# The strain normal to the plane of VW2CN2 (Cm) as a function of the biaxial strain in the (010) plane

We determine, through calculations with PBE in CP2K 2026.2, the biaxial strain in the (010) plane at which the strain normal to the plane of VW2CN2 (Cm) equals 1.85 % within 0.20 %. Runs were possible at -3, -1.5, +1.5 and +3 % and at no other settings, which limits the question to these points.

A first calculation at +1.5 % gives −0.70 %. The value so far was too low. Because a crystal that is stretched in a plane usually gets thinner across it, the next run used −3 %, which gave 1.73 %. The value is therefore acceptable, and the search concludes after two runs in total.